## Adjusting biaxial strain in the (0001) plane to reach a chosen strain normal to the plane in Cd6TeSe2S3 (P3m1)

At which biaxial strain in the (0001) plane does the strain normal to the plane of Cd6TeSe2S3 (P3m1) come to 1.201 %, within 0.100 %? Calculations with PBE, run in VASP 6.6.1, are used to settle this. No runs can be made between the listed settings, which are -1.5, -0.75, +0.75 and +1.5 %.

The first run, at −0.75 %, gives 0.634 %. The latest result is too low. The next setting is taken from the side indicated by the fact that a crystal that is stretched in a plane usually gets thinner across it, so the search proceeds to −1.5 %, where the value is 1.262 %. This meets the target within the allowed tolerance, and the search ends with two runs in total. If the results are interpolated, exactly 1.201 % corresponds to a setting of about −1.427 %.